Runs with PBEsol in VASP are used to determine the biaxial strain in the (0001) plane at which MoP (WC type) has a Fermi velocity of 6.87 ×10⁵ m/s, within 0.06 ×10⁵ m/s. Results can only be obtained for -2.4, -1.2, 0, +1.2 and +2.4 %.

The first run, at 0 %, gives 6.29 ×10⁵ m/s. The result falls short of the target, and a second point is needed to see which way to go. At -1.2 % the value is 6.60 ×10⁵ m/s.

A linear estimate from the last two runs puts the target at roughly -2.2 %. The closest setting available is -2.4 %, and it gives 6.85 ×10⁵ m/s. This lies within the tolerance, so the search ends here.